Matching a desired density within a set of crystals that contain zirconium

Among 14 crystals that contain zirconium, one with a density of 5.684 g/cm³ (tolerance 0.200 g/cm³) is sought. Candidates are calculated one after the other with PBE in VASP.

Each candidate's mean atomic mass, which is known beforehand, is given below.

```
candidate,structure,mean atomic mass (u)
Zr4HfNb2N7,C2/m,59.1
Zr2HfCo6Si6,C2/m,58.9
ZrHfFe2Si2,P-62m,72.9
ZrHfTi2Si8,Cm,49.2
ZrHfO4,I-4m2,55.6
ZrSnS4,Imma,56.4
ZrHf3C3O,Pmmm,84.8
CaZrS3,Pnma,45.5
ZrGeO4,Pmmm,38.0
ZrMoC2,R-3m,52.8
ZrTaSi2,Pmn2_1,82.1
ZrV3Si4,Pmm2,44.5
BaSrZr2O6,I-42m,50.3
Ca2ZrSnO6,Amm2,38.6
```

For crystals that contain zirconium, previous results indicate that the density is mostly higher where the mean atomic mass is higher. This trend is used to choose candidates.

A first calculation, for ZrGeO4, yields 5.429 g/cm³. To bring the value up, we go to a higher mean atomic mass. The candidate Ca2ZrSnO6, at 38.6 u, gives 4.305 g/cm³. This does not follow the rule of thumb: Ca2ZrSnO6 takes the result away from the target. Other factors besides the mean atomic mass play a part, and the search goes on. Since the value is too low, the next candidate is ZrHfTi2Si8, with a higher mean atomic mass of 49.2 u. Its result is 5.274 g/cm³. Following a straight line through the last two results, the target should lie near a mean atomic mass of 53.7 u. The closest remaining candidate, ZrMoC2 at 52.8 u, gives 7.592 g/cm³. From a linear estimate through the last two results, the target lies near a mean atomic mass of 49.8 u. The closest remaining candidate is BaSrZr2O6, at 50.3 u, which gives 5.685 g/cm³. The search is complete after five runs, with this crystal as the result.